Aim: to find the biaxial strain in the (010) plane at which the density of WMo3Te8 (Pmm2) reaches 7.95 g/cm³, within 0.02 g/cm³. Method: rev-vdW-DF2 calculations in VASP 6.6.1. The protocol allows calculations at -1.6, -0.8, 0, +0.8 and +1.6 % and at no intermediate or further settings.

At 0 % the first result is 8.14 g/cm³. At this stage the result is too high, and stretching a crystal usually lowers its density. Setting +1.6 % is therefore run next. It gives 7.95 g/cm³. That lies within the tolerance, and no further runs are needed.